**Finding the strain along [110] under uniaxial stress that gives Ca2ZnN2 (I4/mmm) a chosen transverse strain**

At which strain along [110] under uniaxial stress does the transverse strain of Ca2ZnN2 (I4/mmm) reach −0.192 %, within 0.050 %? This is answered by calculations with PBE in the unnamed plane-wave code. Calculations are available only at the following settings: -2.4, -1.2, +1.2 and +2.4 %.

Run 1 is made at +2.4 %. It gives −0.421 %.

Because a crystal that is stretched in one direction usually shrinks across it, a result that is too low tells us which side to search next. The protocol takes −1.2 % and obtains 0.234 %.

A linear estimate from the last two points puts the target near +1.1 %, so the run is made at +1.2 %, the closest setting available, and gives −0.218 %.

With this the target of −0.192 % is met within the tolerance, and the search is complete.